## Biaxial strain in the (010) plane required for a chosen density in Fe7Pt (Cmmm)

Target: a density of 10.225 g/cm³ for Fe7Pt (Cmmm), to within 0.030 g/cm³, by varying the biaxial strain in the (010) plane. Calculations were done with PBEsol in VASP. Calculations can only be run at the following settings: -2, -1, 0, +1 and +2 %.

At 0 % the result is 10.361 g/cm³. The value so far is too high. Since stretching a crystal usually lowers its density, the next run uses +2 %, which gives 10.112 g/cm³. From the last two runs, a linear estimate gives roughly +1.1 %. The run at +1 %, the closest available, yields 10.232 g/cm³. Close enough to 10.225 g/cm³, so the search is complete.